**YNi4B (P6/mmm): choosing the biaxial strain in the (10-10) plane to reach a given density**

Calculations with VASP at the r2SCAN level were used to find the biaxial strain in the (10-10) plane for which the density of YNi4B (P6/mmm) lies within 0.020 g/cm³ of 7.485 g/cm³. Only a fixed set of settings could be run, namely 0, +1.2, +2.4 and +3.6 %.

My first calculation was made at +3.6 % and gave 7.280 g/cm³.

It is known that stretching a crystal usually lowers its density. Because the current value was too low, this pointed to +2.4 % as the next setting, and the run there gave 7.388 g/cm³.

A straight line through the last two runs reaches the target at about +1.3 %. The nearest available setting is +1.2 %, and it gave 7.497 g/cm³.

This is within the tolerance, so the search ended there after three runs.